Our aim is to tune the strain along [001] under uniaxial stress until the volume per atom of CuAg (P2_1/m) equals 14.496 Å³ within 0.005 Å³, with every step computed using EAM in LAMMPS. Runs can be made at -1.5, -0.75, 0, +0.75 and +1.5 %, but not at values in between or beyond these.

We begin at 0 %, where the calculation yields 14.534 Å³. The result up to this point is too high. It is known that stretching a crystal usually gives it more volume, so the setting has to be shifted accordingly, and with -1.5 % the calculation gives 14.480 Å³. The linear estimate based on the two most recent runs is about -1.06 %. Since -0.75 % is the nearest setting available, we calculate there and find 14.507 Å³. The search ends without a suitable setting. The results for the neighbouring settings -1.5 % and -0.75 % lie on either side of the target of 14.496 Å³, but neither falls within the tolerance. The closer of the two is -0.75 %, with 14.507 Å³, and a straight line between the two results would reach the target at about -1.06 %.